## Looking through crystals that contain tantalum for the right formation energy

The aim here is to find, among 16 crystals that contain tantalum, one with a formation energy of 0.7283 eV/atom to within 0.1000 eV/atom. Each candidate gets its own revPBE calculation in SIESTA, one after the other.

Here is the mean atomic mass of each candidate, which we already know:

| candidate | mean atomic mass (u) |
|---|---|
| LaTi2TaO8 (I-4m2) | 45.3 |
| Ta3AlC (Pm-3m) | 116.4 |
| TaVC (P3m1) | 81.3 |
| TaC (WC type) | 96.5 |
| TaNbSb2 (Imm2) | 129.3 |
| TaNbP2 (P3m1) | 84.0 |
| TiTaC2 (P4/mmm) | 63.2 |
| LiTaO3 (R-3c) | 47.2 |
| SrTaZnO4 (I4mm) | 56.8 |
| Ta3VS10 (Pm) | 65.3 |
| Ta2Cu (P4/mmm) | 141.8 |
| TaNb3N4 (Imm2) | 64.5 |
| Ta9Co2S6 (P-62m) | 114.0 |
| Sr2TiTaO6 (Fm-3m) | 50.0 |
| TaNbP2 (Imm2) | 84.0 |
| TaVC2 (P-3m1) | 64.0 |

Among crystals that contain tantalum, a higher mean atomic mass has mostly gone with a higher formation energy in earlier results, so that is our guide here. First up is TaNb3N4, with a formation energy of −1.2151 eV/atom. That is too low, so we moved to a crystal with a higher mean atomic mass: Ta3AlC, at 116.4 u. It gives −0.1540 eV/atom. The result is below the target, so the next pick has a higher mean atomic mass. That is Ta2Cu, with 141.8 u, and it gives 0.7368 eV/atom. With that, we have found the crystal we wanted, and no further candidates need checking.